Using LAMMPS with BKS, we determine the biaxial strain in the (001) plane at which the in-plane stress of SiO2 (C2) comes to 1.104 GPa, allowing a tolerance of 0.200 GPa. Runs are limited to -1.5, -0.75, +0.75 and +1.5 %, and no intermediate settings are available.

The initial calculation at +1.5 % yields 2.021 GPa. So far the value is too high. It is known that more stretching needs more tensile stress. The search therefore moves to −0.75 %, which gives −0.953 GPa. A linear estimate from the last two results places the target near +0.81 %. We therefore run at +0.75 %, the closest available setting, and obtain 1.006 GPa. With this, the target of 1.104 GPa is met within the tolerance, and the search stops here.